**Finding the pressure at which ScInN2 (R3m) reached a chosen mean nearest-neighbour distance**

The task was to find the pressure that brought the mean nearest-neighbour distance of ScInN2 (R3m) to 2.092 Å, within 0.002 Å. Each run was a PBEsol calculation done in VASP 6.6.1. We restricted ourselves to 0, 2.5, 5 and 10 GPa, because no calculations could be carried out at any other setting.

As a starting point we chose 0 GPa. The result was 2.104 Å. At this point the value was too high. We knew that pressure usually brings the atoms closer together, so we chose 5 GPa as the next setting, on the side that this pointed to. It gave 2.082 Å. A linear estimate from the last two runs put the target near 2.7 GPa. We used 2.5 GPa, the closest setting we could take, and obtained 2.093 Å. This was within the tolerance, so the search stopped here.

The table below lists all the runs described above, in the order in which they were made.

```
pressure (GPa)  mean nearest-neighbour distance (Å)
0                                             2.104
5                                             2.082
2.5                                           2.093
```